Which pressure brings the minimum direct gap of WMoS4 (P-6m2) to 1.64 eV, give or take 0.01 eV? The answer comes from PBE+D3(BJ) calculations in VASP 6.6.1. At present, the runs are limited to 0, 2, 4 and 6 GPa.

At 0 GPa, the starting run gives 1.55 eV.

Starting from an end of the range produced a value that was too low, so all remaining candidates lie on one side. Next in line is 4 GPa, with a result of 1.64 eV.

Since this lies within the tolerance of the target, no further runs are needed.